This entry searches 11 crystals of two elements for a minimum optical phonon frequency of 62 cm⁻¹ within 5 cm⁻¹. Each candidate is calculated in turn with r2SCAN in VASP 6.6.1.

The following values of volume per atom come from earlier calculations on the candidates.

| candidate | volume per atom (Å³) |
|---|---|
| Pt3Sn (Cu3Au type) | 16.354 |
| PdSe (NiAs type) | 18.424 |
| FeS2 (Pnnm) | 13.473 |
| Ta2Ni (antifluorite) | 17.266 |
| NiW2 (fluorite) | 15.593 |
| Ag3Sn (Pmmn) | 18.846 |
| MoN (NiAs type) | 10.088 |
| SiGe3 (P-6m2) | 22.005 |
| NbW (Cmmm) | 16.785 |
| CdS (P6_3mc) | 25.463 |
| Rh3Si2 (P-3m1) | 13.816 |

Within crystals of two elements, earlier data link a larger volume per atom with a lower minimum optical phonon frequency in most cases. This guides the choice, and the rule is not applied beyond crystals of two elements.

Ta2Ni comes first and gives 157 cm⁻¹.

This is too high, so a crystal with a larger volume per atom is next: CdS, with 25.463 Å³. It gives 33 cm⁻¹.

Drawing a straight line through the last two results gives a volume per atom near 23.546 Å³. SiGe3, with 22.005 Å³, is the closest left and gives 51 cm⁻¹.

By linear estimate from the last two results, the target lies near a volume per atom of 19.892 Å³. The closest remaining candidate, Ag3Sn at 18.846 Å³, gives 62 cm⁻¹.

This matches the target of 62 cm⁻¹ within the tolerance, so the crystal is the one looked for.